## Searching films with (11-20) faces for a chosen surface energy

Using UPET with PET-OMat-S, the surface energy is calculated for one candidate at a time, to find which of 12 films with (11-20) faces has a value of 0.335 J/m², within 0.070 J/m².

The mean nearest-neighbour distance of each candidate is already known from earlier calculations and is listed in the table below.

```
candidate         crystal structure    film  mean nearest-neighbour distance (Å)
Si6SnC(11-20)                   R3m  11.3 Å                                 2.14
InTl(11-20)                    R-3m   5.2 Å                                 3.39
TaB2(11-20)                  P6/mmm   9.3 Å                                 1.99
Si4GeC(11-20)                  P3m1   5.4 Å                                 2.13
ZnBeSe2(11-20)                 P3m1   5.8 Å                                 2.25
TaW2N3(11-20)                 P-6m2   8.7 Å                                 2.13
Si3SnC4(11-20)                 P3m1   6.4 Å                                 1.85
Al5Sb4As(11-20)                 R3m   4.3 Å                                 2.58
YCd2(11-20)                  P6/mmm   7.4 Å                                 3.04
GaIn2As2P(11-20)               P3m1   6.3 Å                                 2.53
ThHg2(11-20)               P6_3/mmc   4.8 Å                                 3.26
HfWN2(11-20)                  P-6m2   7.3 Å                                 2.11
```

Earlier results for films with (11-20) faces show that those with a larger mean nearest-neighbour distance mostly have a lower value of the surface energy. This was used to guide the choice of candidates. The first candidate is Si4GeC(11-20), and its surface energy comes out as 0.739 J/m². The value is too high. The next choice is therefore GaIn2As2P(11-20), which has a larger mean nearest-neighbour distance of 2.53 Å, and its result is 0.469 J/m². A linear estimate points to a mean nearest-neighbour distance of about 2.73 Å. Among the remaining crystals, Al5Sb4As(11-20) is closest (2.58 Å). For it, 0.451 J/m² is found. Since the result is above the target, a crystal with a larger mean nearest-neighbour distance is chosen next. This is YCd2(11-20), whose mean nearest-neighbour distance is 3.04 Å, and it gives 0.915 J/m². With YCd2(11-20), the value moved away from the target instead of closer, which shows that the mean nearest-neighbour distance does not decide everything. The search therefore continues. Since the result is above the target, a crystal with a larger mean nearest-neighbour distance is chosen next. This is InTl(11-20), whose mean nearest-neighbour distance is 3.39 Å, and it gives 0.344 J/m². Since this lies within the tolerance, this crystal is the one being searched for.